## Mean nearest-neighbour distance screening of crystals that contain ruthenium against a target value

This section searches 11 crystals that contain ruthenium for one with a mean nearest-neighbour distance of 2.02 Å within 0.03 Å. Each candidate's mean nearest-neighbour distance is calculated in turn with GFN1-xTB, using tblite 0.8.0. Each candidate's mean atomic mass is known beforehand and is given in the table below.

| candidate | mean atomic mass (u) |
|---|---|
| IrRu3O8 (Cmmm) | 52.0 |
| NiRu7 (Im-3m) | 95.8 |
| Ru11Mo (R32) | 100.6 |
| RhRu7 (Amm2) | 101.3 |
| Ru11W (R32) | 108.0 |
| PtRu9 (P-6m2) | 110.5 |
| CoRu7 (Amm2) | 95.8 |
| NbRu3O8 (Cmmm) | 43.7 |
| TiRu3O8 (C2/m) | 39.9 |
| RuO2 (Pa-3) | 44.4 |
| NbRu3O8 (R-3) | 43.7 |

The choice is guided by earlier results for crystals that contain ruthenium, in which a higher mean atomic mass usually accompanies a larger mean nearest-neighbour distance. NbRu3O8 (R-3) is taken first, and its mean nearest-neighbour distance is 1.98 Å. The value falls short of the target, so the next candidate should have a higher mean atomic mass. RuO2, at 44.4 u, gives 2.00 Å. This meets the target of 2.02 Å to within tolerance, and the search among the crystals ends.